Using LDA in SIESTA 5.4.2, we calculate the density of 16 crystals of space group R-3m one at a time until one lies within 0.20 g/cm³ of 5.71 g/cm³. Each candidate's mean atomic mass is already available. The table lists it.

```
candidate,mean atomic mass (u)
NaCrSe2,58
Pb3P2O8,62
CoRuMo4,91
AgSbSe2,97
MgAg,66
MgSn,72
GaAgO2,52
Sc3GaN4,33
V3Bi2,114
Pb4Te3Se,161
YSc2In2N5,48
NaSbN2,43
Li4Co3NiO8,24
Mg6As3P,40
MgGa2Se4,69
Co2Ni3Si10,38
```

Earlier results for crystals of space group R-3m show that those with a higher mean atomic mass mostly have a higher density. This guides the choice of the next candidate.

First we calculate Pb3P2O8: the density is 8.07 g/cm³.

Since the value is above the target, the next choice is Li4Co3NiO8, whose mean atomic mass is lower at 24 u. The result is 5.26 g/cm³.

The last two results, joined by a straight line, point to a mean atomic mass near 30 u. Running Sc3GaN4, whose mean atomic mass of 33 u is the nearest among those left, gives 5.15 g/cm³.

The result for Sc3GaN4 moved away from the target, against the rule of thumb. The mean atomic mass is therefore not all that counts, and the search goes on. We need a higher value and therefore a higher mean atomic mass. The next candidate, NaSbN2 (43 u), yields 5.74 g/cm³.

The search ends with this crystal, which meets the target after four runs.